The goal is a volume per atom of 13.250 Å³, within 0.060 Å³, for Y6ScGaN8 (P2/m), and the setting we vary is the biaxial strain in the (001) plane. All runs use MACE-MPA-0 in MACE 0.3.16. Because runs can only be done at -3, -1.5, 0, +1.5 and +3 %, the question has to be settled at one of these settings.

A first run at 0 % comes out at 13.832 Å³. Our current value is too high. Physics points the way here: stretching a crystal usually gives it more volume. Following that, we moved to -3 % and obtained 13.217 Å³. The result is within the tolerance, which completes the search after two runs.